This section determines, by calculation with PBE+D3(BJ) in VASP 6.6.1, the pressure that gives GaAgH4O4 (P2/m) an effective hole mass of 2.42 mₑ to within 0.01 mₑ. At settings other than 0, 1, 2 and 3 GPa, no runs could be done.

Starting at 0 GPa, one obtains 2.51 mₑ. Since the search began at an end of the range and the result there is too high, only one side of the range is left to examine. The calculation at 1 GPa gives 2.42 mₑ. This lies within the tolerance, and the search ends after two runs.